### MgZn2O3 (P3m1) and biaxial strain in the (10-10) plane: a step-by-step search for a wanted volume per atom

Here we search for the biaxial strain in the (10-10) plane that brings the volume per atom of MgZn2O3 (P3m1) to 12.250 Å³, to within 0.010 Å³. Each trial is a calculation with PET-OMat-S in UPET. Only -0.75, 0, +0.75 and +1.5 % are available as settings for the runs, and any answer must be chosen from among them.

A first run at 0 % gives us 12.350 Å³. Because the current value is too high, we need to push it the other way. Here a basic physical fact helps: stretching a crystal usually gives it more volume. Following it, we choose -0.75 % and obtain 12.256 Å³. That result is close enough to the target, 12.250 Å³, and the search ends after two runs.